We search 8 films with (11-20) faces for one whose ionisation energy equals 4.5 eV within 0.1 eV. Each candidate in turn gets a calculation with PBE in GPAW.

The following table collects the band gap of the candidates, as earlier calculations give it.

| candidate | crystal structure | film | band gap (eV) |
|---|---|---|---|
| LiHF2(11-20) | R-3m | 7.6 Å | 7.331 |
| Ga2AsP(11-20) | R3m | 9.8 Å | 0.951 |
| AlGa2SbP2(11-20) | P3m1 | 8.1 Å | 1.018 |
| ZnHgSeS(11-20) | R3m | 6.2 Å | 1.300 |
| La2AgIrSb2(11-20) | R3m | 7.1 Å | 0.389 |
| MgSnTeC(11-20) | – | 8 Å, Te at the surface | 0.208 |
| NaGeN(11-20) | P6_3mc | 7.8 Å | 0.783 |
| Hg2SeS(11-20) | P3m1 | 4.3 Å | 1.459 |

Earlier results for films with (11-20) faces show that those with a larger band gap mostly have a higher ionisation energy, and this guides the choice of the next candidate. The first candidate, Ga2AsP(11-20), gives 5.1 eV. The result lies above the target. We therefore turn to MgSnTeC(11-20), whose band gap of 0.208 eV is smaller, and obtain 4.5 eV. The crystal thus fulfils the condition, and the search ends after two runs.